The question was at which biaxial strain in the (0001) plane the maximum zone-centre phonon frequency without LO shift of Ni2AsP (P-6m2) reached 332.75 cm⁻¹, within 1.00 cm⁻¹. It was answered with PET-OMAD-S calculations in UPET. Runs were available for 0, +1, +2 and +3 %, and only for these.

The first run, at 0 %, gave 324.11 cm⁻¹. Next came +2 %, which gave 340.97 cm⁻¹. It was chosen because the first run, made at an extreme setting, had given a value that was too low, leaving settings on one side only. The straight line through the last two points crossed the target at about +1.0 %. At +1 %, the nearest setting, the result was 332.63 cm⁻¹. This was within the tolerance, and the search ended after three runs.